Candidates among crystals of space group P2 for a chosen band gap

This entry records a search among 13 crystals of space group P2 for one with a band gap of 2.97 eV, within 0.20 eV. Candidates are calculated one after another with r2SCAN, using the unnamed code.

Known values of mean atomic mass for the candidates are as follows.

| candidate | mean atomic mass (u) |
|---|---|
| Hf3SnO8 | 65.2 |
| TaVSi4 | 57.4 |
| Zr2HfSi3O12 | 35.4 |
| SiGeSn2O8 | 38.8 |
| Pb6TeSe3S2 | 139.3 |
| Hg6TeSe3S2 | 136.0 |
| Hf3SnSe8 | 107.2 |
| In3Cu5O4 | 60.5 |
| HfSiSn2O8 | 47.7 |
| ZrTiTaSi6 | 54.3 |
| Hf3SnS8 | 75.9 |
| YScTa2O8 | 52.0 |
| Sc2TaNbO8 | 41.0 |

In earlier results for crystals of space group P2, those with a higher mean atomic mass have mostly had a smaller band gap. This trend, which holds for crystals of space group P2, is used to guide the choice.

Zr2HfSi3O12 is tried first and gives 5.36 eV.

This is too high, so a crystal with a higher mean atomic mass is tried next: Hf3SnS8, whose mean atomic mass is 75.9 u. It gives 0.52 eV.

The last two results, joined by a straight line, reach the target at a mean atomic mass of approximately 55.4 u. The next candidate is therefore ZrTiTaSi6 (54.3 u), giving 0.00 eV.

The result for ZrTiTaSi6 moved away from the target, against the rule of thumb, so the mean atomic mass is not all that counts. As the result is too low, the search moves to a lower mean atomic mass, choosing SiGeSn2O8 (38.8 u). This gives 2.90 eV.

That matches the target of 2.97 eV, and the search stops after four runs.